The question is which of 15 crystals that contain lithium has an effective electron mass of 0.43 mₑ, within 0.03 mₑ. The effective electron mass is calculated one candidate at a time with r2SCAN in VASP 6.6.1.

Earlier calculations provide one band gap per candidate. The table lists these values.

| candidate | structure | band gap (eV) |
|---|---|---|
| LiI | rock salt | 5.07 |
| LiSbSe2 | Pmmn | 0.38 |
| LiAuCl2 | R-3m | 1.25 |
| LiAlSn | half-Heusler | 0.33 |
| RbLi2Sb | Heusler | 1.62 |
| LiInC | P6_3/mmc | 0.35 |
| Li4IN | R-3m | 2.17 |
| Li2ZrN2 | P-3m1 | 2.11 |
| Li6BiSb | R-3m | 0.95 |
| Li4SeS | R-3m | 3.49 |
| Li2HfTeO6 | R3 | 3.97 |
| Li2AlGaSe4 | I-4 | 3.15 |
| CsLi2Cl3 | Cmcm | 6.29 |
| LiInSe2 | P-4m2 | 1.71 |
| Li4MgP2 | R-3m | 1.16 |

Within crystals that contain lithium, the band gaps and effective electron masses from earlier results mostly rise together. A larger band gap thus points to a larger effective electron mass. This guides which candidate is tried next. The calculation for LiAuCl2 comes first. It yields 0.39 mₑ. The result falls short of the target. So we choose RbLi2Sb, whose band gap is larger at 1.62 eV. Its result is 0.44 mₑ. The tolerance is met by this crystal. The search took two runs in total.